Goal: find the strain along [0001] under uniaxial stress that brings the density of Sn2PbSe3 (P-3m1) to 6.653 g/cm³, give or take 0.004 g/cm³. Method: SevenNet-l3i5, code: SevenNet. Only -4.5, -3, -1.5 and 0 % are available as settings for a run.

At 0 % the result is 6.598 g/cm³.
The current result is too low. It helps to recall that stretching a crystal usually lowers its density. Following that, we moved to −3 %, with a result of 6.652 g/cm³.
That is within the tolerance, so the search ends here.